**The strain normal to the plane of Zr2TaNbSi4 (P2/m) as a function of biaxial strain in the (100) plane**

Target: a strain normal to the plane of 2.516 % for Zr2TaNbSi4 (P2/m), within 0.300 %. Setting: biaxial strain in the (100) plane. Method: r2SCAN in VASP 6.6.1. Calculations are available only at -2, -1, +1 and +2 %.

A first run at +2 % yields -2.730 %. The value so far is too low. Since a crystal that is stretched in a plane usually gets thinner across it, the next run uses -1 %. It gives 1.259 %. The last two runs suggest, by a straight line, about -1.9 %. The closest setting we can use is -2 %. It yields 2.473 %. The target is reached within the tolerance. In total, three runs were made.